This search looks for the thickness of a film with (11-20) faces at which the surface energy of NaAlSeS (R3m) comes to 0.594 J/m², within 0.003 J/m², using LDA in Quantum ESPRESSO 7.5. The search is limited to the settings 5.4, 9, 12.6 and 16.2 Å.

Starting at 12.6 Å, the calculation gives 0.602 J/m². The value lies above the target. A single run gives no direction, so we try 5.4 Å next and obtain 0.675 J/m². Reversing the direction, we try 16.2 Å and get 0.594 J/m². The target of 0.594 J/m² is met within the tolerance, so no further run is needed.